## Pressure required for a target minimum direct gap in TaCu3As2I2 (Cmm2)

For TaCu3As2I2 (Cmm2), the pressure giving a minimum direct gap of 2.388 eV, within 0.020 eV, is located through r2SCAN0 calculations in VASP. Structural relaxation was done separately, with PBEsol, before these runs. The available settings are limited to 0, 1.5, 3 and 6 GPa. No other values can be run.

Starting at 6 GPa gives 2.046 eV. The opening run at the end of the available range fell short of the target. With one side excluded, 3 GPa is tried next. It gives 2.212 eV.

A linear estimate from the last two runs puts the target at about -0.2 GPa. The run at 0 GPa, the closest setting, gives 2.392 eV. The result lies within the tolerance, and no further runs are needed.

All runs are collected in the following table in the order of execution.

| pressure (GPa) | minimum direct gap (eV) |
|---|---|
| 6 | 2.046 |
| 3 | 2.212 |
| 0 | 2.392 |